# Determination of the biaxial strain in the (100) plane at which In5As4P (Imm2) reaches a target volume per atom

Target: volume per atom of In5As4P (Imm2) equal to 29.2 Å³, tolerance 0.1 Å³. Variable: biaxial strain in the (100) plane. Method: PET-OMat-S. Program: UPET. Runs are available only at the following settings: 0, +0.75, +1.5 and +2.25 %.

Run 1, at 0 %: 29.0 Å³. As stretching a crystal usually gives it more volume, a value that is too low indicates on which side to continue. The next run uses +1.5 % and yields 29.6 Å³.

From a linear estimate the target lies at about +0.50 %. At +0.75 %, the nearest available setting, the value is 29.3 Å³. This meets the target within the tolerance, which concludes the search.

Summary of all runs, in the order carried out:

| strain (%) | volume per atom (Å³) |
|---|---|
| 0 | 29.0 |
| 1.5 | 29.6 |
| 0.75 | 29.3 |